# The minimum direct gap of Sr2TiSnO6 (I4/m) as a function of pressure: locating a target value

We look for the pressure that brings the minimum direct gap of Sr2TiSnO6 (I4/m) to 2.93 eV, allowing a tolerance of 0.02 eV. The calculations use PBE in VASP. Since calculations could be done at 0, 2, 4, 6 and 8 GPa only, the question must be answered among these values.

A first calculation at 0 GPa yields 2.83 eV.

Starting from the end of the range gave a value that was too low. That leaves settings on one side only. With 2 GPa the result is 2.92 eV. With 2.92 eV at 2 GPa, the target of 2.93 eV is met, after two runs.